**Finding the right share of Pt replaced by Pd for a target density of states near the Fermi level of SrPt2 (cubic Laves)**

Using r2SCAN+rVV10 in VASP 6.6.1, we search for the share of Pt replaced by Pd that gives SrPt2 (cubic Laves) a density of states near the Fermi level of 0.41 states/eV per atom, within a tolerance of 0.01 states/eV per atom. Before these calculations, the crystal structures were relaxed with a different method, r2SCAN. Keep in mind that the runs are limited to 0, 25, 50, 75 and 100 %.

Our first calculation is at 0 %, and it gives 0.53 states/eV per atom. We started at the edge of the range and landed too high. From here the search can only go one way, so we try 25 %. This gives 0.51 states/eV per atom. Still short of the target, so we push on to 50 %, which gives 0.48 states/eV per atom. That step went the right way but not far enough, so we go further, to 75 %. It gives 0.44 states/eV per atom. From a linear estimate, the target should lie near 94 %. The closest setting available is 100 %, giving 0.40 states/eV per atom. That is within the tolerance, so the search ends here after five runs.